The runs below search 10 crystals of space group P-43m for one whose mean nearest-neighbour distance is 1.2646 Å, allowing 0.0300 Å either way. Each run covers one candidate and uses LDA in GPAW.

The search uses the mean atomic mass of each candidate, already known and given in this table.

```
candidate  mean atomic mass (u)
Hg4Te3Se                  158.0
Pt4Si3Ge5                 102.3
NbCu3Te4                   99.2
NbCu3Se4                   74.9
Al4AsP3                    34.5
Cu3SbTe4                  102.8
NbCu3O4                    43.4
SiGe4Sn3                   84.3
NbCu3S4                    51.5
CuBC4N4                    17.8
```

Earlier results for crystals of space group P-43m show that those with a higher mean atomic mass mostly have a larger mean nearest-neighbour distance. This guides the choice of candidates.

The search begins with NbCu3O4, which gives 1.9581 Å.

That is above the target. The next candidate therefore has a lower mean atomic mass: CuBC4N4, at 17.8 u, which gives 1.2676 Å.

With this result the search is complete. It took two runs in total.